At which biaxial strain in the (001) plane does the band gap of LiYO2 (P2_1/c) come to 7.608 eV, within a tolerance of 0.010 eV? To answer this, a series of GLLB-SC calculations was run in GPAW 26.7.0. The calculations start from crystal structures that had already been relaxed with PBE. Calculations are available only at -2.4, -1.2, 0, +1.2 and +2.4 %, so the answer can be given only in terms of these settings.

Starting at 0 %, the first run returns 7.647 eV. With the value too high and only one point available, it is unclear which way the setting should move, so a further run is made at +2.4 %, where the result is 7.501 eV. From a straight line through the last two results, the target should be reached at about +0.6 %, and the run at the nearest available setting, +1.2 %, yields 7.577 eV. The search ends without a setting that meets the tolerance. The target of 7.608 eV lies between the results at the neighbouring settings 0 % and +1.2 %, yet neither comes close enough, the nearer being +1.2 % with 7.577 eV. A straight line between the two results would reach the target at about +0.7 %.